**Choosing the share of Mg replaced by Cd that gives MgZnO2 (Pmmm) a wanted lattice parameter c**

This search concerns MgZnO2 (Pmmm) and its lattice parameter c. The target is 9.419 Å, with a tolerance of 0.030 Å. The setting to vary is the share of Mg replaced by Cd, and the runs use PBEsol in VASP. Calculations are available only at 0, 33.3, 66.7 and 100 %.

We begin with a run at 33.3 %. This gives 9.205 Å.

This is too low. With one run, the right direction is unknown. The second run uses 66.7 %. Its result is 9.420 Å.

The result falls inside the tolerance. The search is complete.

By interpolation, the setting for exactly 9.419 Å is about 66.5 %.